### Finding the strain along a shortest lattice vector under uniaxial stress at which GeSe (single layer) reaches the wanted mean nearest-neighbour distance

The question is at which strain along a shortest lattice vector under uniaxial stress the mean nearest-neighbour distance of GeSe (single layer) reaches 2.4996 Å, within 0.0008 Å. I answer it with PBEsol calculations in VASP 6.6.1. The available runs cover 0, +1.2, +2.4 and +4.8 %, with nothing in between.

Starting at 0 %, I get a value of 2.5031 Å. The first run was made at an extreme of the available settings, and the value obtained was too high. Only the settings on one side therefore remain, and +1.2 % is taken next. It gives 2.4993 Å. It falls within the tolerance, which ends the search after two runs. By interpolation between the runs, the value would be exactly 2.4996 Å at about +1.11 %.